# Finding the share of Na replaced by Li at which Na2CO3 (C2/m) reaches a target volume per atom

The task is to find the share of Na replaced by Li at which Na2CO3 (C2/m) has a volume per atom of 10.820 Å³, to within 0.100 Å³. Each run uses r2SCAN in VASP. Runs can only be done at 0, 50, 75 and 100 %. Nothing in between is available.

At 75 %, the first calculation yields 10.113 Å³. Too low so far, and one run alone gives no direction. At 50 %, the second run yields 10.489 Å³. Right direction, but too short a step. The run at 0 %, further on, yields 11.132 Å³. The target lies between the results for 0 % and 50 %, two neighbouring settings, but neither result is within the tolerance. The closest is 0 %, with 11.132 Å³. A straight line between the two results reaches 10.820 Å³ at about 24 %.